Pressure required for a given change in volume per atom of C (diamond)

The aim is to find the pressure at which the change in volume per atom of C (diamond) reaches −1.3 %, within 0.1 %. This is determined by calculations with WC in SIESTA 5.4.2. Of all conceivable settings, runs are possible only at 3, 6, 9 and 12 GPa.

The first setting tested was 3 GPa, giving −0.6 %.

The first run was made at the extreme end of the available settings, and its result was too high. Only settings on one side therefore remain, and 6 GPa was taken next. It gave −1.3 %.

With this result inside the tolerance, the search was concluded after two runs.